A crystal with the wanted volume per atom among crystals of space group P-3m1

Task: among 14 crystals of space group P-3m1, locate one whose volume per atom lies within 0.6 Å³ of 11.2 Å³. Each candidate gets its own SCAN calculation in VASP.

Known beforehand for all candidates, the mean atomic mass is:

```
candidate    mean atomic mass (u)
InCu2Ag                      87.4
LaLuAl2O6                    46.4
Sn3Se2S                      91.0
TaNbC                        95.3
VWN2                         65.7
KAgCl2                       54.5
LuYAl2O6                     41.4
GeSn                         95.7
K2PtC2                       59.5
Ta4W5                       182.6
HfTi2N3                      52.7
Sr2Li2Mg2O5                  28.9
Al2GaInO6                    33.5
SiGe                         50.4
```

Earlier results for crystals of space group P-3m1 show that those with a higher mean atomic mass mostly have a larger volume per atom. This guides the choice of candidates.

Starting candidate InCu2Ag. Result: 15.9 Å³.

Above target, so a lower mean atomic mass is next: K2PtC2 (59.5 u) gives 23.6 Å³.

K2PtC2 breaks the expected trend and moves the value away from the target. We note that the mean atomic mass is not everything and continue. Since the value is too high, we try Sr2Li2Mg2O5, which has a lower mean atomic mass (28.9 u). Result: 11.6 Å³.

This crystal is the one the search looks for, so it stops here.